Which of 15 crystals that contain tin comes to a longitudinal speed of sound of 5.95 km/s, within 0.10 km/s, was determined through successive SevenNet-0 calculations in SevenNet, one candidate per run. For all candidates, the mean atomic mass is known beforehand, as shown below.

| candidate | mean atomic mass (u) |
|---|---|
| NiRuSn8 (I-4c2) | 110.94 |
| NiCu2Sn (P2_1/m) | 76.12 |
| Sr2ZrSnO6 (P4mm) | 48.12 |
| Sn4BiSb3O14 (R-3m) | 57.87 |
| Ge3Sn3N8 (Cc) | 49.01 |
| LiFeSnO4 (I-4m2) | 35.07 |
| Zn2SnF6 (P-62m) | 40.38 |
| CoSnBi2O6 (R3) | 69.16 |
| Ca3Ta4SnO14 (R-3m) | 53.94 |
| NbVSn2O8 (Immm) | 42.44 |
| Cd2GeSnO6 (R3) | 51.22 |
| Co3Cu3Sn2 (Pmm2) | 75.61 |
| SnO2 (P4_2/mnm) | 50.24 |
| Si3Ge8Sn6C3 (Pm) | 70.68 |
| Nb2VSnO8 (Imm2) | 40.29 |

For crystals that contain tin, earlier calculations indicate that the longitudinal speed of sound is mostly lower where the mean atomic mass is higher. The search made use of this.

1. The search begins with Nb2VSnO8, which gives 6.39 km/s.
2. Too high a value calls for a higher mean atomic mass, so Sr2ZrSnO6, with 48.12 u, follows and gives 6.20 km/s.
3. A straight line through the last two results puts the target at a mean atomic mass of about 58.42 u. Of the remaining candidates, Sn4BiSb3O14 comes closest with 57.87 u, and it gives 5.92 km/s.

This crystal is therefore the one that was sought, and the search ended there.